Finding the biaxial strain in the (001) plane at which LaAsTe (Pnma) reaches a chosen density

The aim here is to find the biaxial strain in the (001) plane at which the density of LaAsTe (Pnma) reaches 6.255 g/cm³, within 0.010 g/cm³. This is done with calculations using r2SCAN in VASP. Only a fixed set of settings is available for the runs, namely 0, +1.2, +2.4 and +3.6 %.

Starting at 0 %, the calculated value is 6.545 g/cm³. The current result is too high. From physics it is known that stretching a crystal usually lowers its density. Following this, the next run used +1.2 % and gave 6.446 g/cm³. A linear estimate from the last two runs gives about +3.5 %. The next run is therefore made at +3.6 %, the nearest available setting, and gives 6.251 g/cm³. With this value inside the tolerance, the search is finished.

For reference, the runs described so far are summarised below in the order in which they were done.

| strain (%) | density (g/cm³) |
|---|---|
| 0 | 6.545 |
| 1.2 | 6.446 |
| 3.6 | 6.251 |